A target band gap among crystals that contain phosphorus

The task is to find, among 10 crystals that contain phosphorus, one with a band gap of 2.5 eV, give or take 0.1 eV. Each candidate is calculated in turn with WC in ABINIT 10.8.3. Earlier calculations already give the mean nearest-neighbour distance of each candidate. The table below lists them.

\begin{tabular}{lr}
\hline
candidate & mean nearest-neighbour distance (Å) \\
\hline
AlGa2As2P (P3m1) & 2.4072 \\
AlBP2 (P-4m2) & 2.1117 \\
B6P (R-3m) & 1.7614 \\
AlInP2 (P3m1) & 2.4125 \\
AlB3P4 (P-43m) & 2.0511 \\
GaAlP2 (P-4m2) & 2.3636 \\
NbP (rock salt) & 2.5166 \\
NbP (zinc blende) & 2.3977 \\
NbP (P6\_3/mmc) & 2.4350 \\
NbP (WC type) & 2.5290 \\
\hline
\end{tabular}

Among crystals that contain phosphorus, a larger mean nearest-neighbour distance usually goes with a smaller band gap. The search uses this as a guide.

1. The first candidate is AlB3P4. Its band gap comes out at 0.8 eV.
2. That is too low, so the next candidate should have a smaller mean nearest-neighbour distance. The choice is B6P, whose mean nearest-neighbour distance is 1.7614 Å. It gives 2.4 eV.

This crystal is the one the search was looking for.